Among 13 crystals that contain aluminium, one with a density of states near the Fermi level of 0.609 states/eV per atom, within 0.020 states/eV per atom, is sought. Each candidate gets a separate AM05 calculation in SIESTA. Structures come from a prior relaxation with PBE. Known mean atomic masses of the candidates:

```
candidate,mean atomic mass (u)
Al2CoCu (P4/mmm),44
TiAl2Cu (R3m),41
AlNiCu (Imm2),50
Al2BiP (R3m),73
Cr2AlC (P6_3/mmc),36
Ti3AlB (Pm-3m),36
Al2CoCu (R3m),44
Al2NiCu2Ag (P4mm),58
ZnAl4Pd (I422),47
Mn3Zn2Al (P4/mmm),54
Al2NiCu (R3m),44
Ta5Al2C3 (R-3m),99
AlPd3Pb2 (R-3m),127
```

Earlier results for crystals that contain aluminium show that a higher mean atomic mass mostly goes with a lower density of states near the Fermi level. This guides the choice.

For Al2BiP, the first candidate, the density of states near the Fermi level comes out as 0.050 states/eV per atom.

This is too low, so the next candidate has a lower mean atomic mass: Cr2AlC, at 36 u. It gives 0.833 states/eV per atom.

Linear estimate: a mean atomic mass of about 47 u. Nearest remaining candidate: ZnAl4Pd, at 47 u, giving 0.361 states/eV per atom.

A straight line through the last two results puts the target at a mean atomic mass of about 41 u. Of the remaining candidates, TiAl2Cu comes nearest, at 41 u, and gives 0.590 states/eV per atom.

After four runs, TiAl2Cu gives 0.590 states/eV per atom, meeting the target.